At which biaxial strain in the (0001) plane does the mean nearest-neighbour distance of TiTaW2Mo4 (R-3m) reach 2.724 Å, within 0.002 Å? I answer this with SevenNet-0 calculations in SevenNet 0.13.0. The available settings are -1, -0.5, 0, +0.5 and +1 %. I cannot run the calculation at any other value.

At 0 %, the first calculation yields 2.717 Å.

The value is below the target. With a single run I cannot tell which direction raises it, so I try -1 % next and get 2.729 Å.

A linear estimate from the last two runs puts the target near -0.58 %, so I run at -0.5 %, the closest setting available. It gives 2.725 Å.

With that, the target is met and no further runs are needed.

Below is the full list of runs described above, from first to last.

| strain (%) | mean nearest-neighbour distance (Å) |
|---|---|
| 0 | 2.717 |
| -1 | 2.729 |
| -0.5 | 2.725 |